What share of Co replaced by Pt gives Co (fcc) a net spin moment per atom of 1.1 μB, within 0.1 μB? PBEsol calculations in SIESTA provide the answer. Relaxation of the structures was done separately, with r2SCAN. Calculations are available only at 0, 12.5, 50 and 87.5 %.

The search starts at 0 %, which gives 1.6 μB. At the first setting, which lies at one end of those available, the value is too high. It follows that the next candidate is 12.5 %. This run gives 1.5 μB.

By a straight line through the last two points the target lies at about 62 %. The run at 50 %, nearest to it, gives 1.1 μB. The search therefore ends, since the result is within the tolerance.